Finding the pressure for a target mean nearest-neighbour distance in MgAgSb (half-Heusler)

The task is to find the pressure that gives MgAgSb (half-Heusler) a mean nearest-neighbour distance of 2.7123 Å. The result may differ from the target by 0.0030 Å. Each run uses LDA in ABINIT. Runs can be carried out at 0, 1.5, 3 and 6 GPa and at no other settings.

At 0 GPa, the first run gives 2.7736 Å. The last value was too high. It is known that pressure usually brings the atoms closer together. We therefore try 3 GPa. With this setting the result is 2.7393 Å.

A straight line through the two latest runs suggests about 5.4 GPa. The run is made at 6 GPa, the closest available setting. It gives 2.7102 Å. The result lies within the tolerance. The search took three runs in total.